The question is which of 9 crystals that contain aluminium has a band gap of 3.59 eV, within 0.10 eV. The band gap is calculated with PBE+D3 in GPAW, one candidate at a time. Geometries were taken from a PBE relaxation done beforehand. Below is the mean atomic mass of each candidate, known before the search.

```
candidate      structure  mean atomic mass (u)
Al2Ga2InAsP4          Cm                  50.7
AlGaIn2Sb4          Fmm2                 101.7
AlGa3In2As3P3         P1                  65.3
AlIn3O6               Cm                  46.7
AlB3N4              P3m1                  14.4
AlInP2             F-43m                  50.9
Al4Ga4Sb5As3        P3m1                  76.3
Al2PN                R3m                  24.7
AlGa2InO6             R3                  37.7
```

Among crystals that contain aluminium, a higher mean atomic mass usually goes with a smaller band gap. The search uses this to pick the next candidate.

1. The first crystal tried is AlInP2, with a band gap of 1.29 eV.
2. The last result is too low. A lower mean atomic mass should help, so AlB3N4 (14.4 u) is calculated. It gives 3.60 eV.

The search is complete after two runs. This crystal meets the target.